At which share of Ta replaced by V does the lattice parameter a of Ta5NbC3 (Cm) come to 16.06 Å, within 0.01 Å? This is found out here by a series of calculations with PBEsol, carried out in the unnamed code. For this question, the settings at which runs can be carried out are 0, 5, 10 and 20 %, and no others.

The first run is made at 10 %, and a value of 16.01 Å is obtained. Here the result lies too low. To find out which way to go, a second run is needed, and it is made at 0 %. A value of 16.10 Å is obtained. From the last two runs, a straight line gives about 4.4 % for the target. The closest available setting, 5 %, is chosen, and 16.06 Å is found. This is within the tolerance, so the search is complete.